### Screening of crystals of space group Im-3m for a target bulk modulus

Calculations with PBEsol in VASP are made, candidate by candidate, to find which of 16 crystals of space group Im-3m reaches a bulk modulus of 77.19 GPa within 9.00 GPa.

Earlier calculations give the volume per atom of every candidate, as listed in the following table.

| candidate | volume per atom (Å³) |
|---|---|
| Y4CuIr3 | 19.505 |
| Ru3OsSi4 | 12.427 |
| AlGa3Ir4 | 13.686 |
| Zn3AlRh4 | 13.141 |
| TiAl3Ni4 | 12.102 |
| Y4CdHg3 | 24.726 |
| Al4RhIr3 | 13.319 |
| YSc3Ag4 | 20.283 |
| ScTi3Ru4 | 14.510 |
| Al4NiRu3 | 12.845 |
| Al4Ru3Os | 13.254 |
| K4Br3Cl | 29.483 |
| Ti4Fe3Re | 13.053 |
| Fe4Co3Pt | 11.724 |
| Cs4Br3Cl | 37.246 |
| Rb4Br3Cl | 32.802 |

For crystals of space group Im-3m, earlier results indicate that the bulk modulus is mostly lower where the volume per atom is larger. Candidates are chosen accordingly.

1. A value of 247.14 GPa is calculated for the first candidate, AlGa3Ir4.
2. A larger volume per atom is sought because the last value is too high. The candidate K4Br3Cl (29.483 Å³) is taken and gives 19.28 GPa.
3. A straight line through the last two results puts the target at a volume per atom of about 25.468 Å³. Of the remaining candidates, Y4CdHg3 comes nearest (24.726 Å³) and gives 71.45 GPa.

The target of 77.19 GPa is met, so this is the crystal that was looked for.